**Progress report: searching lead-doped crystals that contain nitrogen for a given substitution energy**

The question is which of 12 lead-doped crystals that contain nitrogen has a substitution energy of 1.92 eV, within 0.30 eV. I answer it by calculating the candidates one after another with r2SCAN in the unnamed plane-wave code. Here are the known values of the change in volume per atom for the candidates, taken from earlier calculations.

```
candidate	crystal structure	defect	change in volume (%)
TaNO	C2/m	Pb-doped, cell of 48 atoms	1.71
HfTi4N4	I4/m	Pb-doped, cell of 36 atoms	2.77
HfTi2CN2	Imm2	Pb-doped, cell of 30 atoms	4.09
ZrTi4N5	C2/m	Pb-doped, cell of 30 atoms	4.75
Sc6In2CN	Fm-3m	Pb-doped, cell of 40 atoms	0.05
InN	wurtzite	Pb-doped, cell of 36 atoms	1.20
Zn2GaNO2	Cmc2_1	Pb-doped, cell of 36 atoms	3.24
Sc2InN3	P-3m1	Pb-doped, +3% biaxial strain in the (0001) plane, cell of 24 atoms	1.50
AlGa5N6	P3m1	Pb-doped, cell of 48 atoms	2.52
Sc3In2N5	C2/m	Pb-doped, cell of 30 atoms	2.00
Sc3AlN4	R-3m	Pb-doped, cell of 32 atoms	1.61
Ti2AlN	P6_3/mmc	Pb-doped, cell of 32 atoms	3.43
```

Earlier results for lead-doped crystals that contain nitrogen indicate that the substitution energy tends to be higher when the change in volume per atom is larger, so I chose candidates with this in mind.

1. The first candidate is Pb-doped Zn2GaNO2, with a substitution energy of 3.93 eV.
2. Above target, so the next candidate is Pb-doped AlGa5N6, with a smaller change in volume per atom of 2.52 %. It gives 4.93 eV.
3. The result for Pb-doped AlGa5N6 moved away from the target, against the rule of thumb, so the change in volume per atom is not all that counts. I continue the search. Since the result is too high, I moved to Pb-doped Sc2InN3, whose change in volume per atom is smaller at 1.50 %. The result is 2.81 eV.
4. A straight line through the last two results puts the target at a change in volume per atom of about 1.07 %. Of the remaining candidates, Pb-doped InN comes nearest (1.20 %), and it gives 1.96 eV.

This crystal is the one that matches the target of 1.92 eV, so the search is complete.